Sought is a crystal among 16 crystals that contain aluminium whose minimum direct gap lies within 0.2 eV of 7.0 eV. Calculations use r2SCAN+D3(BJ) in VASP 6.6.1, one candidate after another.

Earlier calculations give the following values of volume per atom for the candidates.

| candidate | structure | volume per atom (Å³) |
|---|---|---|
| Al2BP3 | P3m1 | 17.37 |
| AlGaIn2As4 | Pmm2 | 25.15 |
| Al3In2As5 | R3m | 24.65 |
| AlCl3 | C2/m | 21.93 |
| AlGaO3 | R3m | 10.02 |
| AlB5P3N3 | Amm2 | 12.94 |
| Al2O3 | C2/m | 9.26 |
| AlIn3P4 | R3m | 24.02 |
| AlB7N8 | P-6m2 | 9.83 |
| Al2O3 | R-3 | 8.81 |
| Al3Sb2As | I-4m2 | 26.83 |
| Al4As3P | P-43m | 21.95 |
| AlB7As8 | Fmm2 | 19.28 |
| AlSb | wurtzite | 29.13 |
| Al3InSb4 | P-43m | 30.39 |
| MgAl2H8 | P-3m1 | 11.96 |

For crystals that contain aluminium, earlier results suggest that a larger volume per atom mostly comes with a smaller minimum direct gap. The candidates are picked with this in mind.

The first candidate is AlB7As8, with a minimum direct gap of 0.8 eV. Too low. Next is Al2O3 (C2/m), chosen for its smaller volume per atom of 9.26 Å³, and it gives 6.0 eV. Below the target: a smaller volume per atom is needed, and Al2O3 (R-3), at 8.81 Å³, gives 7.1 eV. Here the crystal meets the target of 7.0 eV, and no further candidates need checking.